**Screening of crystals of space group C2/m for a chosen transverse speed of sound**

Among 15 crystals of space group C2/m, one with a transverse speed of sound of 4.045 km/s, within 0.100 km/s, was sought by calculating candidates in sequence with SevenNet and SevenNet-l3i5. Below, each candidate is listed with its mean atomic mass, which is already known.

| candidate | mean atomic mass (u) |
|---|---|
| Hf2NbVN4 | 70 |
| TaPb2BiS6 | 100 |
| Mg4ZrGeO8 | 28 |
| Bi8TeSe3O8 | 108 |
| GaBiO3 | 65 |
| NaLi2Rh3O6 | 37 |
| Al4CdSnO8 | 33 |
| Ni2PdPt | 105 |
| Sr2TaRuO6 | 55 |
| Ca2BiSbO6 | 51 |
| HfTiNb2C4 | 58 |
| Ga3WMo2O12 | 43 |
| Hf4SiGeN8 | 66 |
| Sc4In3N7 | 44 |
| Mg2ZnCdSe4 | 68 |

For crystals of space group C2/m, earlier results indicate that the transverse speed of sound is mostly lower where the mean atomic mass is higher. I chose the candidates accordingly.

I began with Sr2TaRuO6, which gave 2.515 km/s. With the result too low, a lower mean atomic mass was called for, and Mg4ZrGeO8 (28 u) came next, giving 3.999 km/s. This crystal is the one that was sought, and the search ended after two runs.